### Finding the share of Te replaced by Se that gives BiSbTe3 (single layer) a wanted electron affinity

At which share of Te replaced by Se does the electron affinity of BiSbTe3 (single layer) reach 4.791 eV, within 0.080 eV? This is answered with PBE calculations in VASP. The calculations are limited to 0, 33.3, 83.3 and 100 %, and no other settings are possible.

The first run, at 33.3 %, gives 4.626 eV. The result lies below the target. To find the direction, a second point is calculated at 0 %. It gives 4.482 eV. A straight line through the last two runs reaches the target at about 71 %. The nearest available setting is 83.3 %, which gives 5.041 eV. Result: no setting found. Between 33.3 % and 83.3 % there is no further setting to try, and the target 4.791 eV lies between their results without either being within the tolerance. Closest: 33.3 %, 4.626 eV. Estimated crossing by a straight line: about 53 %.